### A target band gap among crystals with the zinc-blende structure

I have 10 crystals with the zinc-blende structure to choose from and want one with a band gap of 1.496 eV, within 0.100 eV. The band gap is calculated with r2SCAN in VASP, candidate by candidate. The geometries were fixed in advance by a relaxation with PBE, and these calculations used them as they were. The mean atomic mass of each candidate is already known and is listed below.

```
candidate  mean atomic mass (u)
ZnSe                      72.18
ZnS                       48.72
GeC                       42.32
HgSe                     139.78
CdSe                      95.69
CdTe                     120.00
InAs                      94.87
SiPb                     117.64
InP                       72.90
BN                        12.41
```

Earlier results on crystals with the zinc-blende structure link a higher mean atomic mass to a smaller band gap in most cases, and I rely on that when picking candidates.

For InP, the first crystal I calculate, the result is 0.876 eV. The value falls short of the target, so I move to ZnS, whose mean atomic mass of 48.72 u is lower. The calculation gives 2.569 eV. A linear estimate based on the last two results points to a mean atomic mass of about 64.04 u. With 72.18 u, ZnSe is the closest candidate left. It gives 1.710 eV. The search ends without a match. The rule that guided it, together with the results so far, places the wanted mean atomic mass between 72.18 u and 72.90 u, and I have no untried candidate in that interval. Of the crystals I computed, ZnSe came closest at 1.710 eV.